This entry finds the pressure at which the change in volume per atom of Cd4Te2SeS (Pm) reaches −3.38 %, within 0.20 %. Calculations with MACE-MPA-0 in MACE supply each value. Runs are possible at 0.5, 1, 1.5 and 2 GPa only.

Starting at 0.5 GPa, the calculation gives −1.26 %. The first result, from a setting at the end of the range, lies above the target. The remaining settings all lie on one side, and the search picks 1 GPa from them. This run returns −2.42 %. A linear estimate from the last two runs puts the target near 1.41 GPa. The run at 1.5 GPa, the closest setting available, gives −3.51 %. This meets the target: 1.5 GPa gives −3.51 %, after three runs.